We run the unnamed code with PBEsol on VNi2 (Immm) and change the strain along [100] under uniaxial stress until the density lands on 8.51 g/cm³, within 0.01 g/cm³. The runs are limited to -2, -1, 0, +1 and +2 %, and nothing in between.

We start at 0 % and get 8.48 g/cm³.

Right now we are too low. Here the physics helps: stretching a crystal usually lowers its density. That points us to -1 %, which gives 8.51 g/cm³.

We are within the tolerance now, so we can stop. In total it takes two runs.